A hunt through crystals of four elements for a target effective hole mass

Among 10 crystals of four elements, we calculate the effective hole mass of one candidate at a time with PBEsol in VASP 6.6.1, looking for one within 0.1 mₑ of 0.7 mₑ. The band gap of every candidate is known from previous calculations. Here they are:

\begin{tabular}{lrr}
\hline
candidate & structure & band gap (eV) \\
\hline
ScAl2BiO6 & R3 & 2.906 \\
K3LiNb4O12 & R3m & 2.261 \\
Cd6Te2SeS3 & Cm & 0.509 \\
TaNbH2O6 & R-3 & 2.089 \\
KLi2InF6 & Fm-3m & 4.453 \\
GaAsP2Se6 & P2\_1 & 0.424 \\
Sr6GeCO2 & Imm2 & 0.672 \\
Cr2AlSbSe6 & R3 & 0.552 \\
ZnCd2Sn3O6 & Cm & 1.007 \\
ZrSn2PbO8 & Cmm2 & 1.091 \\
\hline
\end{tabular}

For crystals of four elements, earlier results show that band gap and effective hole mass tend to rise together: a larger band gap mostly means a larger effective hole mass. We use this to pick the next candidate.

1. The first candidate is KLi2InF6, with an effective hole mass of 1.9 mₑ.
2. The result is above the target, so we turn to a crystal with a smaller band gap, namely TaNbH2O6 (2.089 eV), which gives 0.7 mₑ.

That settles it: this crystal is the one we were after.